### Finding a crystal with a chosen ionisation energy among films with (11-20) faces

Which of 10 films with (11-20) faces had an ionisation energy of 6.49 eV, within 0.10 eV? To find out, we calculated the ionisation energy of one candidate at a time, using PBEsol in SIESTA. Earlier calculations had given us the mean nearest-neighbour distance for each candidate. The table below lists them.

| candidate | crystal structure | film | mean nearest-neighbour distance (Å) |
|---|---|---|---|
| Si3C(11-20) | R3m | 3.4 Å | 1.93 |
| CaMgAl4Si4(11-20) | – | 8 Å, Mg at the surface | 2.57 |
| RbBa2PCl2(11-20) | P-6m2 | 4.5 Å | 3.03 |
| RbBrO3(11-20) | R3m | 6.1 Å | 1.94 |
| BN(11-20) | wurtzite | 6.4 Å | 1.50 |
| ZnCdO2(11-20) | R3m | 5.0 Å | 1.96 |
| InCuSeS(11-20) | P3m1 | 6.0 Å | 2.39 |
| La2O3(11-20) | P-3m1 | 9.8 Å | 2.33 |
| LiInO2(11-20) | R-3m | 4.8 Å | 2.03 |
| CsNaF2(11-20) | R-3m | 3.8 Å | 2.32 |

Our choice was guided by earlier results for films with (11-20) faces. In those, a larger mean nearest-neighbour distance had mostly come with a lower ionisation energy. We started with LiInO2(11-20). Its ionisation energy was 4.96 eV. This was too low, so next we chose a crystal with a smaller mean nearest-neighbour distance: BN(11-20), whose mean nearest-neighbour distance is 1.50 Å. It gave 6.54 eV. Its result fell within the tolerance of the target, and we ended the search after two runs.